**Biaxial strain in the (0001) plane needed for the target strain normal to the plane of AlInO3 (P6_3/mmc)**

The task is to find the biaxial strain in the (0001) plane giving AlInO3 (P6_3/mmc) a strain normal to the plane of -0.60 %, to within 0.10 %. Runs are done with PBEsol in GPAW. At present, runs can be done only at -1.5, -0.75, +0.75 and +1.5 %.

At -1.5 %, the first run gives 1.31 %. The value so far is too high. Since a crystal that is stretched in a plane usually gets thinner across it, the next run used -0.75 %, which gave 0.67 %. A straight line through the last two runs reaches the target at about +0.74 %. The nearest available setting, +0.75 %, gives -0.64 %. The result meets the target of -0.60 % within tolerance, and the search is complete.